For CuScO2 (R-3m), we seek the biaxial strain in the (11-20) plane giving a density of 4.42 g/cm³, with a tolerance of 0.01 g/cm³, from PET-MAD-S 1.6 calculations carried out in UPET. Calculations are available only at 0, +1.5, +3 and +4.5 %.

At 0 %, the first calculation yields 4.59 g/cm³. It is known that stretching a crystal usually lowers its density. As the result was too high, the search moved to +1.5 % and obtained 4.51 g/cm³. A straight line through the two most recent points meets the target near +3.2 %. The run at +3 %, the nearest possible setting, yields 4.42 g/cm³. With this, the search for 4.42 g/cm³ is complete after three runs.